The task is to find the shear strain between [001] and [110] at which VMn (CsCl type) has a Fermi velocity of 5.510 ×10⁵ m/s. A deviation of 0.005 ×10⁵ m/s is allowed. Each run is a calculation with TPSS, done in VASP. A calculation is possible at 0, +1.8, +3.6 and +5.4 %, but at no other setting.

We start at 0 %. The result is 5.533 ×10⁵ m/s. Since the first run sits at the end of the range and gives a value that is too high, only one direction is open. We try +1.8 %. This gives 5.510 ×10⁵ m/s. This meets the target of 5.510 ×10⁵ m/s within the tolerance. The search took two runs.